Choice of pressure for a target longitudinal speed of sound of Mg2Sn (antifluorite)

The longitudinal speed of sound of Mg2Sn (antifluorite) should reach 4.93 km/s, within 0.01 km/s. The pressure needed for this is found by PBEsol calculations in VASP. Only the settings 0, 0.5, 1 and 1.5 GPa are accessible to the calculations.

We start at 0 GPa and obtain 4.77 km/s. With the value of the first run too low at the extreme setting, the search can proceed in one direction only. It continues with 1 GPa, giving 4.87 km/s. A linear estimate from the last two runs gives about 1.60 GPa. The closest setting available is 1.5 GPa, which yields 4.93 km/s. This is within tolerance of the target, 4.93 km/s, and the search ends after three runs.